ZnCd2Te3 (Cc): the share of Cd replaced by Hg required for a given density

The share of Cd replaced by Hg at which the density of ZnCd2Te3 (Cc) reaches 6.6 g/cm³, within 0.1 g/cm³, was determined by calculations with Stillinger-Weber in LAMMPS 22 Jul 2025. Only 0, 25, 50, 75 and 100 % are available as settings for these runs.

At 25 %, the first run gave 6.2 g/cm³.

Too low a value was obtained, and one run does not show which way to go. A second run at 0 % gave 5.8 g/cm³.

A linear estimate from the last two runs puts the target at about 50 %, so the nearest setting available, 50 %, was used next. It gave 6.6 g/cm³.

The target of 6.6 g/cm³ is met within the tolerance, so no further runs were needed.

The runs referred to above are summarised in the following table, in the order in which they were performed.

| share replaced (%) | density (g/cm³) |
|---|---|
| 25 | 6.2 |
| 0 | 5.8 |
| 50 | 6.6 |